Target: an effective hole mass of 1.935 mₑ, within 0.070 mₑ. Candidates: 11 crystals of four elements. Method: revTPSS in VASP, one calculation per candidate. Before these calculations, the crystal structures were relaxed with r2SCAN. Here is the band gap for each candidate, taken from earlier calculations.

```
candidate           band gap (eV)
Lu2BeP2S (P-6m2)             0.91
Ba2TiPbO6 (P4/mmm)           0.92
Sc2AlIn2N5 (R-3m)            1.43
Cd4Pb2Se3S3 (P3m1)           1.41
BaZr2PbO6 (I-42m)            3.34
ScGa2InO6 (P-3m1)            2.27
BaCa3Pd2O6 (C2)              0.63
ZrSi2GeO8 (I-42m)            3.58
Zn2SiSnN4 (Pc)               1.46
KCa4AsO3 (P-6m2)             1.44
Rb2Au2I3Cl3 (P1)             0.39
```

Earlier results for crystals of four elements show that those with a larger band gap mostly have a larger effective hole mass, which helps guide the choice.

1. Candidate one is Lu2BeP2S, and it gives 0.386 mₑ.
2. Too low, so the next pick has a larger band gap. That is BaZr2PbO6, at 3.34 eV, and it comes out at 1.181 mₑ.
3. Below target. Next is ZrSi2GeO8, chosen for its larger band gap (3.58 eV), and it gives 1.952 mₑ.

That is a match, which ends the search after three runs.